Matching a wanted mean nearest-neighbour distance for Al2PN (P-4m2) by adjusting the thickness of a film with (100) faces

Find the thickness of a film with (100) faces for which the mean nearest-neighbour distance of Al2PN (P-4m2) is 2.039 Å, to within 0.002 Å. The mean nearest-neighbour distance comes from r2SCAN calculations in VASP. The available settings are 5.3, 8.9, 12.4 and 16 Å. There are no runs at any other setting.

The first calculation, at 16 Å, yields 2.049 Å.

We started at one end of the settings and landed too high. So the search continues on the only side left, with 8.9 Å, giving 2.028 Å.

The target lies between the results at 8.9 Å and 16 Å, so next is 12.4 Å, between the two. It gives 2.039 Å.

That is within the tolerance, so the search stops here.

For reference, the runs just described, in the order they were carried out:

```
thickness (Å)  mean nearest-neighbour distance (Å)
16                                           2.049
8.9                                          2.028
12.4                                         2.039
```